The task is to find the strain along [100] under uniaxial stress at which the uniaxial stress of Si3Ge3N8 (C2) reaches −1.6 GPa, within 0.4 GPa. This is answered by calculations with PET-MAD-S 1.6 in UPET. Only the settings -1, -0.5, +0.5 and +1 % are available for the runs.

A first run is made at +0.5 %. It gives 1.8 GPa. It is known that more stretching needs more tensile stress. As the value so far is too high, the next setting lies on the side this indicates, and the run at −1 % gives −3.5 GPa. A linear estimate from the last two results places the target at about −0.46 %. The closest setting available, −0.5 %, gives −1.8 GPa. The result agrees with the target of −1.6 GPa within the tolerance, so the search is complete after three runs.